For AlNi (CsCl type), the lattice parameter a depends on the pressure. We look for the setting that gives 2.816 Å, within 0.003 Å, using EAM in LAMMPS 22 Jul 2025. Runs can only be made at 0, 3, 6, 9 and 12 GPa.

Our first run is at 0 GPa. It yields 2.832 Å. Here the result is too high. Since pressure usually shortens the lattice parameters, we can tell where to look rather than guess. The next run uses 6 GPa, and it yields 2.800 Å. A linear estimate from the last two runs puts the target at about 3.0 GPa. The closest setting we can use is 3 GPa, and it gives 2.815 Å. The result lies within the tolerance, so no further runs are needed.